This exercise finds the strain along [010] under uniaxial stress giving TiW3 (C2/m) a density of 16.064 g/cm³, within 0.010 g/cm³. All runs are PBEsol calculations in VASP 6.6.1. The choice of settings is limited to -2, -1, 0, +1 and +2 %.

The first run, at +1 %, gives 15.907 g/cm³. The value so far is too low. Since stretching a crystal usually lowers its density, the next run uses -1 %. It gives 16.013 g/cm³. The linear estimate from the last two runs is about -2.0 %. We use the closest setting, -2 %, and get 16.066 g/cm³. This falls within the tolerance. The search is complete after three runs.

For reference, the runs described so far appear below in the order they were made.

```
strain (%)  density (g/cm³)
1                    15.907
-1                   16.013
-2                   16.066
```